We search 11 films that contain silicon for an ionisation energy of 5.18 eV within 0.20 eV, calculating each candidate separately with HSE06@PBE in GPAW. All structures use geometries that PBEsol relaxed beforehand. Each candidate already has a band gap from earlier calculations. The table collects these values.

```
candidate       crystal structure                     film  band gap (eV)
ZnSiO3(100)                  C2/m                   17.6 Å           3.33
Ga2SiGeO7(010)                 Cm                   12.4 Å           4.53
Si5Se2O8(0001)                  –   9 Å, Se at the surface           3.56
Si2Sn(010)                   Imm2         12.3 Å, H-capped           1.16
Y2HfSiO7(010)                  Cm                   13.8 Å           5.49
SiGe2Sn(110)                I-42d          8.2 Å, H-capped           1.70
Mg2Si(111)                      –  15 Å, Mg at the surface           0.89
ZnSiS3(010)                    Cc                   22.2 Å           2.75
SiO2(0001)                 P3_221                    9.1 Å           5.64
SnSiO4(010)                P2_1/c                    4.6 Å           3.74
Li4SiGeO6(010)                 Cm                    4.7 Å           5.76
```

For films that contain silicon, earlier results link a larger band gap to a higher ionisation energy in most cases, and the choice of the next candidate follows this trend.

1. We start with ZnSiO3(100), whose ionisation energy comes out as 7.74 eV.
2. The result exceeds the target. We pick Si2Sn(010), with a smaller band gap of 1.16 eV, and obtain 4.74 eV.
3. A straight line through the last two results puts the target at a band gap of about 1.48 eV. Among the remaining candidates, SiGe2Sn(110) comes nearest (1.70 eV), and it gives 4.86 eV.
4. A linear estimate from the last two results places the target near a band gap of 3.14 eV. The closest remaining candidate is ZnSiS3(010), at 2.75 eV, which yields 6.68 eV.

After four runs, the search stops with no crystal found. The results and the search rule place the band gap of the wanted crystal between 1.70 eV and 2.75 eV. No untried candidate lies in this interval. The nearest value comes from SiGe2Sn(110), with 4.86 eV.